We want the pressure at which CdPbO2 (P4mm) has a minimum direct gap of 3.4 eV, to within 0.1 eV. The runs use GLLB-SC in GPAW. Structure relaxation was done separately, with rev-vdW-DF2. The available settings are 0, 1.5, 3, 4.5 and 6 GPa. There are no runs at any other setting.

At 0 GPa, the result is 3.6 eV. Too high at an extreme setting means the search can only move one way. The next run uses 1.5 GPa and returns 3.4 eV. That is within the tolerance, so the search stops here.